On the strain along [11-20] under uniaxial stress required for a given maximum zone-centre phonon frequency without LO shift in MoP (WC type)

Using the unnamed code and PBEsol, a series of runs was performed on MoP (WC type) to locate the strain along [11-20] under uniaxial stress at which its maximum zone-centre phonon frequency without LO shift equals 414.8 cm⁻¹ within 0.4 cm⁻¹. Only the following settings can be computed: -3, -2, -1 and 0 %.

The value obtained at -2 %, the starting point, is 417.8 cm⁻¹. A second run at 0 % is needed to find the direction, since the value so far is too high. It returns 411.7 cm⁻¹. Fitting a straight line to the two most recent points suggests about -1.0 %. The closest setting that can be used is -1 %, where the result is 414.9 cm⁻¹. The result is within the tolerance, so no further runs are needed. The search required three runs in total.